## Finding the right biaxial strain in the (010) plane for a chosen mean nearest-neighbour distance in TiSi (Pnma)

We look for the biaxial strain in the (010) plane that gives TiSi (Pnma) a mean nearest-neighbour distance of 2.4772 Å, within 0.0009 Å. Each run is a PBEsol calculation in VASP. Runs were possible at a fixed set of settings only. These were -0.8, 0, +0.8 and +1.6 %.

A first calculation at 0 % gives 2.4678 Å. It is known that stretching a crystal usually moves its atoms apart. With the value too low, the search turns to +0.8 %. The result there is 2.4754 Å. The change helped but fell short. A run further along, at +1.6 %, gives 2.4798 Å. The best the search can offer is +0.8 %, with 2.4754 Å. It is not within the tolerance. The target of 2.4772 Å lies between the results for the neighbouring settings +0.8 % and +1.6 %. On a straight line between those results, it would be reached at about +1.13 %.